This entry searches 12 crystals that contain germanium for one whose volume per atom is 10.428 Å³ to within 0.800 Å³. Candidates are calculated one after another with PBEsol, using VASP. What is known beforehand is the mean atomic mass of each candidate, as given below.

| candidate | mean atomic mass (u) |
|---|---|
| K6Au2Si5Ge3 (Pm) | 62 |
| Si6GeSn5 (P31m) | 70 |
| SrCd2Ge2 (I4/mmm) | 92 |
| Cd3GeS4 (R3m) | 67 |
| CsGeI2Br (P4/mmm) | 108 |
| Ge2SiN4 (Cc) | 33 |
| ScNbGe2O8 (I-4) | 34 |
| CaGeN2 (I-42d) | 35 |
| ZrSi4GeN8 (F-43m) | 28 |
| Zn3Al2Ge3N8 (Pm) | 36 |
| CoGe (CsCl type) | 66 |
| Ba2Ge3 (Imm2) | 99 |

Among crystals that contain germanium, a higher mean atomic mass has generally gone together with a larger volume per atom in earlier results, which helps to decide which candidate to try.

The first candidate is K6Au2Si5Ge3, with a calculated volume per atom of 28.955 Å³.

As the result is too high, the search moves to a lower mean atomic mass and takes ZrSi4GeN8 (28 u), which comes out at 9.437 Å³.

Following a straight line through the last two results, the target should lie at a mean atomic mass of about 30 u. The nearest candidate still available is Ge2SiN4, with 33 u, and it gives 10.704 Å³.

The value is close enough to the target of 10.428 Å³, so the search ends with this crystal.